Search over pressure for a chosen heat capacity at 300 K of ZnO (wurtzite)

The heat capacity at 300 K of ZnO (wurtzite) depends on the pressure. The aim is a value of 19.27 J/(K·mol of atoms), within 0.04 J/(K·mol of atoms). The runs use PBEsol in Quantum ESPRESSO 7.5. Calculations are available only at 0, 4, 8 and 12 GPa.

Run 1 is at 0 GPa and gives 20.12 J/(K·mol of atoms). The first run used an extreme setting. Its value was too high. Only settings on one side remain. The next run uses 8 GPa. It gives 19.52 J/(K·mol of atoms). By a straight line through the last two results, the target lies at about 11.3 GPa. Of the available settings, 12 GPa is nearest. It yields 19.27 J/(K·mol of atoms). The tolerance is met. The search took three runs in total.